The task is to pick, from 10 crystals of four elements, the one whose Debye temperature is 449 K within 20 K. We work through the candidates one by one, using PET-OMat-S in UPET.

We already have the mean atomic mass for all the candidates, as listed here.

| candidate | mean atomic mass (u) |
|---|---|
| FeNi4GeO8 (F-43m) | 35 |
| Al4NiCu2Ru (Pmmm) | 49 |
| Cs2ZrNi3F12 (R-3m) | 42 |
| Sr4MnPdO6 (C2/m) | 51 |
| Al3NiCuRh (Amm2) | 51 |
| Sn4Te2SeS (P2/m) | 105 |
| Al2Ga3BN6 (P3m1) | 30 |
| VMoSi2C4 (P3m1) | 31 |
| Al2GaIn3Sb6 (P3m1) | 100 |
| AgBiP2Se6 (P2_1) | 85 |

When we look at earlier results for crystals of four elements, a higher mean atomic mass tends to go with a lower Debye temperature. That gives us a sensible way to choose.

1. We start with FeNi4GeO8. The calculation gives 506 K.
2. We are above the target, so we go to Al4NiCu2Ru, whose mean atomic mass of 49 u is higher. This gives 462 K.

This crystal matches the target closely enough, and the search is complete.